# Screening crystals that contain rhodium by maximum atomic spin moment

Among 12 crystals that contain rhodium, we want one whose maximum atomic spin moment is 1.85 μB, within 0.20 μB. The maximum atomic spin moment is calculated for each candidate in turn, with PBE+U in VASP. Earlier calculations give the following volume per atom for each candidate.

| candidate | volume per atom (Å³) |
|---|---|
| CrCd3RhO6 (R-3c) | 13.61 |
| EuRh6Si4 (P-6m2) | 14.93 |
| Eu3Zn10Rh (Pmmm) | 21.54 |
| Ca6Cr3RhO12 (R-3) | 12.08 |
| EuRh2Si (P6_3/mmc) | 17.75 |
| VRh3O6 (Cmmm) | 11.03 |
| Eu2Y2Rh9Ge5 (R-3m) | 17.74 |
| EuRh2Sn4 (Cmcm) | 22.88 |
| Eu3Rh8C6 (Fmmm) | 13.65 |
| LiEuRh (Pnma) | 21.14 |
| Ca7MnRh2O12 (R32) | 12.64 |
| EuRh3Ge2 (Imma) | 17.82 |

Earlier work on crystals that contain rhodium gives a useful rule of thumb: larger volume per atom, mostly larger maximum atomic spin moment. That is what steers the next pick.

For the first candidate, EuRh2Si, the maximum atomic spin moment is 6.71 μB. Since the value is too high, we try VRh3O6, which has a smaller volume per atom of 11.03 Å³. Result: 1.98 μB. That matches the target of 1.85 μB, and the search ends with this crystal.